Among 11 crystals of space group P4/mmm, one is sought whose density of states near the Fermi level equals 0.41 states/eV per atom within 0.02 states/eV per atom. The candidates are calculated one after the other with PBEsol in CP2K.

The mean atomic mass is known for every candidate and is given in the following table.

\begin{tabular}{lr}
\hline
candidate & mean atomic mass (u) \\
\hline
PbSb & 164 \\
NbCo2Pt & 101 \\
BiSb & 165 \\
ZrVC2 & 42 \\
Al2PtRh & 88 \\
ZrTaPb2O6 & 78 \\
CoIrSi4 & 61 \\
TiCo2Ir & 89 \\
Sr2NbPO6 & 40 \\
FePt & 125 \\
FeNiPt2 & 126 \\
\hline
\end{tabular}

The choice is guided by earlier results for crystals of space group P4/mmm: where the mean atomic mass is higher, the density of states near the Fermi level is mostly higher as well. The search begins with PbSb. Its density of states near the Fermi level is calculated to be 0.64 states/eV per atom. To lower the result, the search moves to a lower mean atomic mass: FePt, with 125 u, gives 0.65 states/eV per atom. Against the rule of thumb, the result for FePt lies further from the target. Evidently the mean atomic mass does not account for everything, and the search goes on. As the value exceeds the target, the next candidate should have a lower mean atomic mass. This is ZrTaPb2O6, at 78 u, which gives 0.42 states/eV per atom. As this agrees with the target value of 0.41 states/eV per atom within the tolerance, this crystal is the one sought.